Finding the thickness of a film with (100) faces at which Zn2AgBO4 (I-42m) reaches a given minimum direct gap

The question is at which thickness of a film with (100) faces the minimum direct gap of Zn2AgBO4 (I-42m) reaches 1.09 eV, within 0.02 eV. I answered it with LDA calculations in GPAW. The geometries come from a prior relaxation with r2SCAN. The setup allows runs at 4.7, 7.1, 9.5 and 11.8 Å and at no other settings.

Starting at 9.5 Å gives 0.66 eV. The value lies below the target. To learn which way to go, a second run was made at 7.1 Å, giving 0.74 eV. The value moved toward the target but did not reach it. At 4.7 Å, further along, it is 1.09 eV. That is within the tolerance of the target, so the search ends here.